**Candidates from crystals of space group P6_3/mmc with a prescribed formation energy**

This section describes a search among 8 crystals of space group P6_3/mmc for a formation energy of -2.8055 eV/atom (tolerance 0.1000 eV/atom). Candidates were calculated sequentially with LDA in GPAW. The volume per atom of each candidate, as known from earlier calculations, is listed in the table below.

| candidate | volume per atom (Å³) |
|---|---|
| LiNbO2 | 9.139 |
| GaBiO3 | 13.202 |
| NaNbO2 | 10.420 |
| HgS | 23.940 |
| KNbO2 | 11.943 |
| NaAuS | 19.643 |
| WN | 9.744 |
| CsNa2 | 48.709 |

Among crystals of space group P6_3/mmc, a larger volume per atom has in earlier results mostly gone with a higher formation energy. The selection of candidates was guided accordingly.

The calculation for NaNbO2, the first candidate, gives -2.6169 eV/atom. As the result exceeds the target, we turned to LiNbO2, whose volume per atom is smaller (9.139 Å³). The calculated value is -2.7717 eV/atom. This is the crystal sought, identified after two runs.